# Looking for a target density among crystals that contain sulfur

Goal: among 15 crystals that contain sulfur, find one whose density is 9.319 g/cm³, allowing 0.200 g/cm³ either way. We run PET-MAD-S 1.6 in UPET 0.3.1 for one candidate at a time. For each candidate the mean atomic mass is already available:

| candidate | structure | mean atomic mass (u) |
|---|---|---|
| LaScS3 | Pnma | 56.01 |
| Cu3AsS4 | Pmn2_1 | 49.23 |
| CdHg3Te3S | R3m | 141.13 |
| K2CdSiS4 | I-42m | 43.37 |
| Sn3Se2S | Cmcm | 91.02 |
| Ga2CuPS2 | I-4m2 | 49.68 |
| Cd5TeSe2S2 | I-4m2 | 91.17 |
| Bi3Se2S | P-3m1 | 136.16 |
| Sn2Sb2Te3S2 | Cm | 103.10 |
| Pb4Se3S | P4/mmm | 137.22 |
| AlGaS3 | Cc | 38.58 |
| Mg5SeS4 | R3m | 32.87 |
| MgCd4S5 | I-4 | 63.42 |
| Hg5Te4S | I4/mmm | 154.54 |
| HfSeSN2 | I-4m2 | 63.51 |

For crystals that contain sulfur, earlier results suggest that the mean atomic mass and the density tend to rise together: a higher mean atomic mass mostly means a higher density. That guides which candidate to try.

The first candidate, AlGaS3, gives 2.925 g/cm³.

To bring the value up, we choose a crystal with a higher mean atomic mass, namely Hg5Te4S (154.54 u). The result is 9.413 g/cm³.

This is close enough to the target of 9.319 g/cm³, so the search ends with this crystal after two runs.